Finding the biaxial strain in the (001) plane that gives In8AsP7 (Fmm2) the wanted band gap

At which biaxial strain in the (001) plane does the band gap of In8AsP7 (Fmm2) reach 0.211 eV, within 0.010 eV? I ran PBEsol calculations in Quantum ESPRESSO to find out. Calculations were possible at -1, 0, +1 and +2 %, and at no other settings.

The first calculation, at 0 %, gives 0.429 eV. That's too high, and one run doesn't show which way to go, so the next is at +1 %. It gives 0.321 eV.

A linear estimate gives about +2.0 %. The closest available setting is +2 %, with 0.213 eV. That meets the target of 0.211 eV: +2 % gives 0.213 eV, after three runs in total.